We searched for the biaxial strain in the (0001) plane at which the volume per atom of GaGe2SbTe5 (P3m1) equals 27.077 Å³ to within 0.020 Å³. All runs used LDA as implemented in SIESTA 5.4.2. Only the settings -0.75, 0, +0.75 and +1.5 % can be computed.

At 0 %, the first calculation gave 27.247 Å³.

So far the result is too high. It is known that stretching a crystal usually gives it more volume. The search therefore moves to -0.75 %. There the value is 27.077 Å³. The target of 27.077 Å³ was met at -0.75 %, with 27.077 Å³, after two runs.